At what pressure does the minimum direct gap of MgZnO2 (P3m1) reach 4.1 eV, within 0.1 eV? Calculations with G0W0@PBE in ABINIT answer this question. The calculations start from structures relaxed with another method, PBEsol. The available runs are limited to 0, 4, 8 and 16 GPa.

At 0 GPa, the calculation yields 3.4 eV. With the first run at the edge of the range and its value too low, one side of the range is closed. The next run is at 8 GPa. Its value is 3.7 eV. A straight line through the last two runs reaches the target at about 18.7 GPa. The nearest available setting is 16 GPa, and it gives 4.1 eV. With this result the target is met within the tolerance. In total the search took three runs.